Finding the right biaxial strain in the (11-20) plane for a chosen density in ScAuGe (P6_3mc)

The goal is a density of 9.438 g/cm³ for ScAuGe (P6_3mc), give or take 0.020 g/cm³. The question is what biaxial strain in the (11-20) plane gets there. We use PET-OMAD-S calculations in UPET to find out. Runs were possible at a fixed set of settings only. These were 0, +1, +2 and +3 %.

We start at 0 %. The result is 9.590 g/cm³. The current value is too high. Here the physics helps, since stretching a crystal usually lowers its density. The next setting is therefore +1 %. It gives 9.489 g/cm³. We keep going the same way, to +2 %. That gives 9.393 g/cm³. So the search stops here. The results for +1 % and +2 %, which are neighbours, enclose 9.438 g/cm³. Still, neither is within the tolerance. The closer result belongs to +2 %: 9.393 g/cm³. A straight line between the two would meet the target at about +1.5 %.

Here are all the runs from this search, in the order they were carried out.

```
strain (%),density (g/cm³)
0,9.590
1,9.489
2,9.393
```